This search looks for the biaxial strain in the (001) plane that gives ZrHfO4 (Pc) a minimum direct gap of 4.710 eV ± 0.004 eV. The runs are made with SCAN in VASP. The geometries come from an earlier relaxation with r2SCAN. Results can be obtained at -1.6, -0.8, 0, +0.8 and +1.6 % only.

A first calculation at 0 % yields 4.667 eV.

This is too low. One run does not show which way to go, so a second run follows at -1.6 %. It gives 4.707 eV.

This matches the target of 4.710 eV within the tolerance. The search stops here.